Searching crystals that contain cadmium for a crystal with a wanted transverse speed of sound

Among 11 crystals that contain cadmium, we look for a transverse speed of sound of 1.56 km/s, allowing 0.03 km/s. Candidates are calculated one after another with PET-OMAD-S in UPET 0.3.1. From earlier calculations, the candidates have the following values of mean nearest-neighbour distance.

```
candidate,structure,mean nearest-neighbour distance (Å)
Zn3Cd3TeS5,P3m1,2.397
Cd10Te8SeS,Pm,2.733
Zn4Cd2Hg2P4BrCl3,Fmm2,2.397
ZnCd6Te6Se,Cm,2.713
CdAu,Pmma,2.902
ZnCd2TeS2,P3m1,2.510
CdHgW2O8,P2,1.910
MgZn2CdS4,R3m,2.363
Mg2Zn2CdS5,I-4m2,2.386
Zn2Cd3TeSeS3,P1,2.446
Mg2Zn2CdTe5,I-4m2,2.704
```

In earlier results for crystals that contain cadmium, candidates with a larger mean nearest-neighbour distance were mostly those with a lower transverse speed of sound. This informs which one we try next. CdAu comes first, and its transverse speed of sound is 1.30 km/s. Since the value falls short, we try ZnCd6Te6Se, whose mean nearest-neighbour distance is smaller at 2.713 Å. It gives 1.60 km/s. Drawing a straight line through the latest two results gives a mean nearest-neighbour distance of about 2.738 Å. We calculate Cd10Te8SeS (2.733 Å) and obtain 1.58 km/s. This is the crystal we were after, which completes the search.